# Shear strain between [1-100] and [11-20] and the mean nearest-neighbour distance of SiC (wurtzite): locating a target value

We want the mean nearest-neighbour distance of SiC (wurtzite) to be 1.8767 Å, within 0.0009 Å. The question is which shear strain between [1-100] and [11-20] gives this. Calculations with PET-OMAD-S in UPET 0.3.1 answer it. Calculations are available only at 0, +1.5, +3 and +4.5 %.

Start with 0 %. The calculation returns 1.8839 Å. Step 2. The value from the first run is too high. That run used an end setting, so all remaining settings lie on one side of it. We take +1.5 % next. The result is 1.8794 Å. A linear estimate from the last two runs gives about +2.4 %. The nearest available setting is +3 %. There we get 1.8751 Å. No setting meets the tolerance. The target 1.8767 Å falls between the results for +1.5 % and +3 %, which are neighbouring settings. The closer of the two is +3 %. It gives 1.8751 Å. A linear estimate puts the target at about +2.4 %.